## Crystals that contain nickel: a search by maximum atomic spin moment

Among 10 crystals that contain nickel, which one has a maximum atomic spin moment of 2.67 μB, within 0.07 μB? Calculations with r2SCAN-L in VASP 6.6.1 check one candidate at a time. Before these calculations, the structures were relaxed with PBEsol. Earlier calculations provide the density of states near the Fermi level. The table shows it for each candidate.

| candidate | DOS within 0.2 eV of the Fermi level (states/eV per atom) |
|---|---|
| CoNi4 (C2/m) | 1.204 |
| Co3Ni2 (P-3m1) | 1.036 |
| MnGaNi2 (I4/mmm) | 0.391 |
| MnNiSn (P6_3/mmc) | 0.600 |
| MnGaNi (P6_3/mmc) | 0.574 |
| CoNi5 (C2/m) | 1.137 |
| CoNi2 (P-3m1) | 1.112 |
| MnNiGe (P6_3/mmc) | 0.646 |
| FeCo2Ni (P4/mmm) | 0.805 |
| MnNiSi (P6_3/mmc) | 0.503 |

The rule for crystals that contain nickel is simple. A higher density of states near the Fermi level mostly comes with a smaller maximum atomic spin moment. So density of states near the Fermi level guides the search.

1. We begin with Co3Ni2 and get 1.70 μB.
2. The result is below the target. We pick a crystal with a lower density of states near the Fermi level. This is MnNiGe, at 0.646 states/eV per atom. It gives 2.94 μB.
3. A linear estimate from the last two results gives a density of states near the Fermi level of about 0.731 states/eV per atom. The closest remaining candidate is FeCo2Ni (0.805 states/eV per atom). Its result is 2.70 μB.

This crystal fits. The search stops here.